# Protocol: the thickness of a hydrogen-capped film with (111) faces needed for a target minimum direct gap of Si (diamond)

The question is at which thickness of a hydrogen-capped film with (111) faces the minimum direct gap of Si (diamond) reaches 1.715 eV, within 0.009 eV. I answer it with PBE calculations in Quantum ESPRESSO. All structures used here had first been relaxed with PBEsol. My calculations are restricted to the settings 9.4, 12.6, 15.7 and 18.8 Å, so I cannot evaluate any value in between.

The first run, at 9.4 Å, gives 1.803 eV.

The first run, at the extreme end of the available settings, gave a result that was too high, so only the settings on one side of it remain. I continue with 12.6 Å, which gives 1.713 eV.

That meets the target of 1.715 eV within the tolerance, and the search ends after two runs.